# Using share of Se replaced by Te to adjust the lattice parameter b of HfTaSe2S2 (single layer)

For HfTaSe2S2 (single layer), the lattice parameter b depends on the share of Se replaced by Te. We look for the setting that gives 6.261 Å, within 0.008 Å, using r2SCAN in VASP. Not every setting can be computed. The runs are limited to 0, 25, 50, 75 and 100 %.

We start at 100 %. The result is 6.344 Å. The first setting tried was the outermost one available. The value it produced was too high. Only one direction is left open. The next run uses 75 % and returns 6.311 Å. We moved in the right direction, but not far enough. So we continue to 25 %, which gives 6.232 Å. The last two runs define a straight line. It meets the target at about 43 %, so we take the nearest setting, 50 %. The result is 6.266 Å. The result lies within the tolerance, so no further runs are needed.